**Matching a target formation energy within crystals that contain lanthanum**

I search 12 crystals that contain lanthanum for a formation energy of -2.392 eV/atom, within 0.200 eV/atom, calculating each candidate in turn with r2SCAN in the unnamed plane-wave code.

The volume per atom of each candidate is known from earlier calculations and is listed below.

\begin{tabular}{lrr}
\hline
candidate & structure & volume per atom (Å³) \\
\hline
LaAl6 & Pm-3m & 31.362 \\
LaHfN2 & R-3m & 14.308 \\
LaGa6 & Pm-3m & 28.112 \\
LaNbAlPbO6 & P4\_2/mmc & 12.151 \\
La2CuAu & P4/mmm & 25.560 \\
LiLaIn6 & P4/mmm & 24.980 \\
LaLuZr2O7 & Imma & 13.582 \\
SrLaTi2O6 & I-42m & 12.043 \\
LaAgO2 & I4\_1/amd & 16.740 \\
BaNaLaTeO6 & F-43m & 13.668 \\
LaTe & rock salt & 34.240 \\
LaYAl2O6 & Imm2 & 10.555 \\
\hline
\end{tabular}

Among crystals that contain lanthanum, a larger volume per atom has mostly gone with a higher formation energy in earlier results, and this guides my choice.

My first run is for LaYAl2O6, and the result is -3.604 eV/atom.

Since this falls short, the next candidate should have a larger volume per atom. I choose LaHfN2, at 14.308 Å³, and get -1.779 eV/atom.

A straight line through the last two results puts the target at a volume per atom of about 13.047 Å³. Of the candidates left, LaLuZr2O7 comes nearest, with 13.582 Å³, and it gives -3.751 eV/atom.

The result is below the target. Next is BaNaLaTeO6, with a larger volume per atom of 13.668 Å³, which gives -2.413 eV/atom.

This crystal meets the target, and I end the search.